Calculations with PET-MAD-S 1.6, run in UPET, are used to find the share of O replaced by N that gives VO (rock salt) a volume per atom of 8.742 Å³ within 0.020 Å³. The runs are restricted to the settings 0, 50, 75 and 100 %. Intermediate values cannot be computed.

The initial run at 50 % gives a value of 8.792 Å³.

The result exceeds the target. To find which way to go, a further run is made at 0 %, which gives 9.023 Å³.

The change moved away from the target. A run on the other side, at 75 %, gives 8.735 Å³.

This is within the tolerance, and the search ends here.

By interpolation between the runs, the exact value of 8.742 Å³ corresponds to about 71.9 %.